The biaxial strain in the (001) plane at which the volume per atom of GaP (zinc blende) equals 19.626 Å³, to within 0.020 Å³, is found by calculations in UPET with PET-OMAD-S. The calculations are restricted to the settings -2.25, -1.5, -0.75 and 0 %.

The search begins at 0 %, where the value is 20.104 Å³. The last result is too high, and stretching a crystal usually gives it more volume. Accordingly, -0.75 % is tried next. It yields 19.943 Å³. Fitting a straight line to the last two runs gives roughly -2.23 %. The closest setting is -2.25 %, where the value is 19.619 Å³. This meets the target 19.626 Å³ within the tolerance. The search ends, having taken three runs.